Among 13 crystals of space group P2, one with a formation energy of -1.94 eV/atom, within 0.10 eV/atom, was sought. Each candidate was calculated in turn with PBEsol in the unnamed plane-wave code. Earlier calculations had already given the mean nearest-neighbour distance of every candidate. These values are listed below.

```
candidate    mean nearest-neighbour distance (Å)
Cd6TeSe3S2                                  2.61
ZrTaMoSi6                                   2.56
GaCuW2O8                                    1.88
Sn2Sb                                       3.04
Sc2TaNbO8                                   1.95
Zn2TeSe                                     2.52
Ta3Mo3CN5                                   2.18
HfSn3O8                                     2.04
SnCO4                                       1.53
SiGeSn2O8                                   1.85
Zr2Si3GeO12                                 1.68
CrMoBi4                                     2.79
Ge7SnSb4                                    2.76
```

Previous results for crystals of space group P2 indicated that the formation energy mostly rose with the mean nearest-neighbour distance, those with a larger mean nearest-neighbour distance having a higher formation energy. The search followed this.

The search began with CrMoBi4, which gave 0.41 eV/atom.

The value was above the target. A smaller mean nearest-neighbour distance was needed, and SiGeSn2O8, at 1.85 Å, gave -1.95 eV/atom.

This crystal met the target within the tolerance, so the search ended here.